**Finding the biaxial strain in the (100) plane that gives PdRuGe2 (Pmn2_1) a chosen mean nearest-neighbour distance**

The target is a mean nearest-neighbour distance of 2.493 Å for PdRuGe2 (Pmn2_1), with a tolerance of 0.001 Å. Runs with RPBE in GPAW 26.7.0 are made at different values of the biaxial strain in the (100) plane until it is met. The accessible settings are limited to -1.5, -0.75, 0, +0.75 and +1.5 %.

A first run at -0.75 % gives 2.499 Å. The value so far is too high. It is known that stretching a crystal usually moves its atoms apart. The next run therefore uses -1.5 %, which gives 2.492 Å. This lies within the tolerance of the target, and the search ends. Between the runs, the value would equal 2.493 Å at roughly -1.393 %.